### Choice of pressure for a target density of Zr3HfO8 (C2/m)

Runs with PBEsol in SIESTA 5.4.2 determine at which pressure the density of Zr3HfO8 (C2/m) comes to 7.80 g/cm³, within 0.02 g/cm³. Calculations are available only at 0, 4, 8 and 16 GPa.

Starting at 0 GPa, the result is 7.39 g/cm³. As the value is too low and pressure raises the density, the next run uses 8 GPa. The result is 7.61 g/cm³. A linear estimate from the last two runs gives about 14.9 GPa. The closest setting available is 16 GPa, which yields 7.81 g/cm³. The result meets the target of 7.80 g/cm³ within tolerance, so the search stops here, after three runs.